The question was which of these 12 indium-doped crystals reaches a maximum gap near the Fermi level of 2.8 eV, give or take 0.1 eV. I worked through them one by one with LDA in VASP 6.6.1. I already had the distance to the site's neighbours of every candidate from previous calculations, listed below.

```json
[
  {"candidate": "MgZn2CdO4", "crystal structure": "Pm", "defect": "In-doped, cell of 32 atoms", "mean distance to neighbours (Å)": 2.0748},
  {"candidate": "HfGeO4", "crystal structure": "Cmmm", "defect": "In-doped, cell of 24 atoms", "mean distance to neighbours (Å)": 2.1404},
  {"candidate": "TiGeC2", "crystal structure": "P6_3mc", "defect": "In-doped, cell of 32 atoms", "mean distance to neighbours (Å)": 2.1705},
  {"candidate": "ZnCdSeS", "crystal structure": "P3m1", "defect": "In-doped, cell of 36 atoms", "mean distance to neighbours (Å)": 2.5695},
  {"candidate": "Si3N4", "crystal structure": "I-43d", "defect": "In-doped, cell of 28 atoms", "mean distance to neighbours (Å)": 2.0512},
  {"candidate": "MgGeN2", "crystal structure": "Pna2_1", "defect": "In-doped, cell of 32 atoms", "mean distance to neighbours (Å)": 2.1787},
  {"candidate": "ZnCd3S4", "crystal structure": "P-43m", "defect": "In-doped, cell of 32 atoms", "mean distance to neighbours (Å)": 2.5068},
  {"candidate": "MgGa2O4", "crystal structure": "spinel", "defect": "In-doped, cell of 28 atoms", "mean distance to neighbours (Å)": 2.0774},
  {"candidate": "Si2GeN4", "crystal structure": "R3m", "defect": "In-doped, cell of 28 atoms", "mean distance to neighbours (Å)": 2.0979},
  {"candidate": "AlGa2AsP2", "crystal structure": "P3m1", "defect": "In-doped, cell of 24 atoms", "mean distance to neighbours (Å)": 2.5123},
  {"candidate": "ScAl2Ga3N6", "crystal structure": "P3m1", "defect": "In-doped, cell of 36 atoms", "mean distance to neighbours (Å)": 2.1140},
  {"candidate": "Si3Ge3N8", "crystal structure": "C2", "defect": "In-doped, cell of 28 atoms", "mean distance to neighbours (Å)": 2.0430}
]
```

Earlier results for indium-doped crystals show that those with a larger distance to the site's neighbours mostly have a smaller maximum gap near the Fermi level, so I used that to guide my choice.

First up was In-doped HfGeO4, at 2.2 eV.

Too low. Next I took In-doped Si3Ge3N8, whose distance to the site's neighbours is smaller (2.0430 Å), and got 2.9 eV.

So this is the crystal I was looking for, and I stopped after two runs.